The question is which strain along [010] under uniaxial stress gives Pt2SiGe (Pmn2_1) a volume per atom of 15.590 Å³, allowing 0.005 Å³. It is settled by PBEsol calculations in VASP 6.6.1. Runs exist for 0, +0.8, +1.6 and +2.4 % only.

Starting at +0.8 % yields 15.559 Å³. So far the result is too low, and stretching a crystal usually gives it more volume. The search therefore moves to +1.6 %, which gives 15.592 Å³.

With that, the result lies within the tolerance, and the search stops after two runs. Interpolation between the runs places an exact 15.590 Å³ at roughly +1.552 %.